**Results of the volume per atom search over crystals that contain oxygen**

To find which of 14 crystals that contain oxygen reaches a volume per atom of 11.176 Å³ (within 0.200 Å³), I calculated candidates one after the other using PBEsol in VASP.

For guidance I had the mean atomic mass of all candidates already, as in this table.

| candidate | mean atomic mass (u) |
|---|---|
| AlInCu2O4 (Imm2) | 41.6 |
| CaMoSO2 (P4/mmm) | 40.0 |
| LiV2O4 (spinel) | 24.7 |
| ZrSn2PbO6 (Fm-3m) | 63.2 |
| LiAg7O4 (R-3m) | 68.8 |
| Na6Se5O (P3) | 45.7 |
| Sr3CaTi2Pb2O12 (P-4) | 50.3 |
| MgN2O6 (Pa-3) | 16.5 |
| Ga2InBiO6 (P-3m1) | 55.9 |
| MgZn7O8 (P3m1) | 38.1 |
| CuSO4 (Pnma) | 26.6 |
| MgZnCu2O4 (Pm) | 35.1 |
| Cu2GeO2 (C2/c) | 46.3 |
| SrBi2O6 (P-31m) | 66.8 |

For crystals that contain oxygen, previous results suggest that the mean atomic mass and the volume per atom mostly rise together. Candidates with a higher mean atomic mass should therefore have a larger volume per atom, and I chose on that basis.

First up was ZrSn2PbO6, with a result of 14.485 Å³.

The value was above the target. Going to a lower mean atomic mass meant Sr3CaTi2Pb2O12, at 50.3 u, which gave 12.996 Å³.

A linear estimate from the last two results gives a mean atomic mass of about 34.5 u. The nearest candidate still left was MgZnCu2O4 (35.1 u), which gave 11.534 Å³.

A straight line through the last two results puts the target at a mean atomic mass of about 31.4 u. Of the candidates left, CuSO4 comes nearest (26.6 u), and it gave 11.255 Å³.

That puts it within the tolerance, so I stopped the search with this crystal.